For TiSi (Cmmm), we search for the biaxial strain in the (100) plane that gives a density of 4.328 g/cm³ within 0.006 g/cm³, using PBEsol in GPAW. For this question, the data set offers runs at 0, +1, +2 and +3 % and nowhere else.

At 0 %, the first calculation yields 4.456 g/cm³. The value so far is too high. Since stretching a crystal usually lowers its density, the search moves to +2 %, which gives 4.371 g/cm³. The last two runs, joined by a straight line, point to about +3.0 %. The closest available setting, +3 %, gives 4.330 g/cm³. This value falls within the tolerance of the target, so the search ends here after three runs.